## Share of Si replaced by Sn as a handle on the transverse speed of sound of SiGe (zinc blende)

The goal is a transverse speed of sound of 3.20 km/s, within 0.07 km/s, for SiGe (zinc blende). The setting to adjust is the share of Si replaced by Sn, and each run uses PET-OMat-S in UPET 0.3.1. The settings that can be run are 0, 25, 50, 75 and 100 %, and nothing in between.

At 0 %, the first run gives 3.74 km/s. Since the starting setting was an extreme one and its result came out too high, the search can only move in one direction. Trying 25 % gives 3.18 km/s. The target of 3.20 km/s is now met within the tolerance, and the search is complete.